Here the goal is a density of 5.39 g/cm³ for GaIn7Sb7As (R3m), within 0.01 g/cm³, and the setting to vary is strain along [0001] under uniaxial stress. All runs use PET-OMat-S in UPET. The available runs are at -2.4, -1.2, 0, +1.2 and +2.4 %, and computing at any other setting was not possible.

The first run, at 0 %, gives 5.36 g/cm³. So far the result is too low, and stretching a crystal usually lowers its density. That points to -1.2 %, and running it gave 5.39 g/cm³. With that, the target is met within tolerance and no further runs are needed.